At which biaxial strain in the (001) plane does the maximum zone-centre phonon frequency without LO shift of Y2ScInN4 (I-4m2) reach 514 cm⁻¹, within 4 cm⁻¹? PBE calculations in the unnamed code answer this. Only 0, +1.5, +3 and +4.5 % are available as settings for the runs.

We start at 0 % and obtain 465 cm⁻¹. Since the first run sits at the end of the range and falls short, the next step goes the only way left. We try +1.5 % and obtain 485 cm⁻¹. The linear estimate from the last two runs points to about +3.7 %. We run at +3 %, the closest available setting, and obtain 503 cm⁻¹. A straight line through the last two runs reaches the target at about +3.9 %. The nearest available setting, +4.5 %, gives 521 cm⁻¹. We find no setting that satisfies the tolerance. The target 514 cm⁻¹ falls between the results of the adjacent settings +3 % and +4.5 %. The nearer one is +4.5 %, at 521 cm⁻¹, and a straight line through both results crosses the target at about +3.9 %.

All runs from the steps above appear below, in the order of calculation.

| strain (%) | max. phonon at Γ, no LO shift (cm⁻¹) |
|---|---|
| 0 | 465 |
| 1.5 | 485 |
| 3 | 503 |
| 4.5 | 521 |